## Which of the crystals of space group Cmmm had the wanted volume per atom

Among 12 crystals of space group Cmmm, one was sought with a volume per atom of 12.4 Å³, within 0.5 Å³. The PBEsol calculations, run in VASP 6.6.1, took one candidate at a time.

The known mean atomic mass of the candidates is shown in the following table.

| candidate | mean atomic mass (u) |
|---|---|
| CaAg2Pt3 | 140.18 |
| NbSnO4 | 45.94 |
| LiCoO4 | 21.64 |
| VGaSe4 | 72.76 |
| Sn4SeS3 | 81.25 |
| LaZn2Pt3 | 142.48 |
| Y2MgCdNi | 74.64 |
| MoSO4 | 32.00 |
| CoW5 | 163.02 |
| CoMo7 | 91.32 |
| TiRuO4 | 35.49 |
| ScZrNi4Si4 | 48.33 |

This rule held for crystals of space group Cmmm in earlier results: those with a higher mean atomic mass mostly had a larger volume per atom. It shaped the order of the search.

1. The first candidate was CoMo7, with a volume per atom of 14.8 Å³.
2. With the result too high, the next pick was VGaSe4, whose mean atomic mass was lower at 72.76 u. It gave 21.5 Å³.
3. With VGaSe4, the result drifted away from the target, showing that the mean atomic mass was not the whole story. The search carried on. Since the value was above the target, LiCoO4 was tried next, with a lower mean atomic mass of 21.64 u. The result was 9.3 Å³.
4. A linear estimate from the last two results pointed to a mean atomic mass of roughly 34.63 u. The closest candidate left was TiRuO4 (35.49 u), which gave 10.4 Å³.
5. Fitting a straight line to the two latest results gave a mean atomic mass of about 60.67 u. The nearest remaining candidate, ScZrNi4Si4 with 48.33 u, yielded 13.5 Å³.
6. A straight line through the last two results put the target at a mean atomic mass of about 43.77 u. Of the remaining candidates, NbSnO4 came nearest, with 45.94 u, and it gave 12.1 Å³.

That was close enough to 12.4 Å³, so this crystal was the one the search had been looking for. It took six runs.